### Finding a crystal with a given formation energy among crystals that contain strontium

Which of 11 crystals that contain strontium has a formation energy of -0.739 eV/atom, within 0.100 eV/atom? The formation energy is calculated for one candidate at a time, with r2SCAN in VASP.

The table below gives the volume per atom for each candidate. The values come from earlier calculations.

| candidate | volume per atom (Å³) |
|---|---|
| Sr3HfTaNbO9 (Amm2) | 13.40 |
| KSrCl3 (P4/mbm) | 33.13 |
| SrHfSb2 (R-3m) | 30.08 |
| Sr2InPd2 (C2/c) | 25.78 |
| Na3SrYSe4 (P-43m) | 32.28 |
| SrLaTiFeO6 (F-43m) | 12.03 |
| SrCuO2 (P4/mmm) | 13.24 |
| BaSrGe (half-Heusler) | 40.51 |
| SrLaBi (Imm2) | 36.69 |
| Ba3SrNi4O8 (Imm2) | 15.27 |
| SrTiO3 (R-3c) | 11.98 |

For crystals that contain strontium, those with a larger volume per atom mostly have a higher formation energy. This guides the choice.

1. SrTiO3 is calculated first. Its formation energy is -3.498 eV/atom.
2. That is too low. So a crystal with a larger volume per atom is next: BaSrGe, with 40.51 Å³. It gives -0.609 eV/atom.
3. Draw a straight line through the last two results. It meets the target at a volume per atom of about 39.23 Å³. So we try SrLaBi, whose volume per atom is 36.69 Å³. It gives -0.819 eV/atom.

This is the crystal we were looking for.